# Searching crystals of four elements for a chosen volume per atom

In this example we search among 12 crystals of four elements. The goal is a volume per atom of 32.403 Å³, within 0.700 Å³. We run MACE-MPA-0 calculations in MACE, one candidate after another.

We already know the mean atomic mass of each candidate. They are shown in the table below.

\begin{tabular}{lrr}
\hline
candidate & structure & mean atomic mass (u) \\
\hline
Mg2Hg4SeS5 & P3m1 & 90.85 \\
Ca2TiRuO6 & Pmm2 & 32.51 \\
RbKNb2O6 & I4mm & 40.64 \\
GaInTeSe & P4\_2/mcm & 97.78 \\
EuSnCl2O2 & P4mm & 62.26 \\
In5Sb3AsP & R3m & 104.53 \\
ScTaGe2O6 & Pmm2 & 46.72 \\
LuInSi2O7 & C2 & 41.63 \\
Li2HfMoO6 & C2 & 38.43 \\
Cs2Al2As2O7 & Imm2 & 44.74 \\
ZrHfSi2O8 & Imm2 & 37.82 \\
Mg2TiGeSe6 & R3 & 64.29 \\
\hline
\end{tabular}

The mean atomic mass is a good guide here. For crystals of four elements, earlier results show that a higher mean atomic mass mostly means a larger volume per atom. We choose candidates with this in mind.

First we calculate Mg2Hg4SeS5. The result is 26.452 Å³. The value lies below the target. The next candidate should have a higher mean atomic mass. In5Sb3AsP has 104.53 u, and it gives 32.807 Å³. Here we have found the crystal we were looking for. No more candidates need checking.